Finding the biaxial strain in the (001) plane that gives ZrHfO4 (P-4m2) a chosen band gap

For ZrHfO4 (P-4m2), the question is which biaxial strain in the (001) plane gives a band gap of 4.0 eV, with a tolerance of 0.1 eV. The runs use WC in ABINIT 10.8.3. The geometries come from an earlier relaxation with PBE. Calculations are available only at -1.2, 0, +1.2 and +2.4 %.

The first run, at 0 %, gives 4.2 eV.

The value is too high, and a single run does not tell which direction to take, so a second run follows at +1.2 %, giving 4.0 eV. With 4.0 eV at +1.2 %, the target is met. The search needed two runs.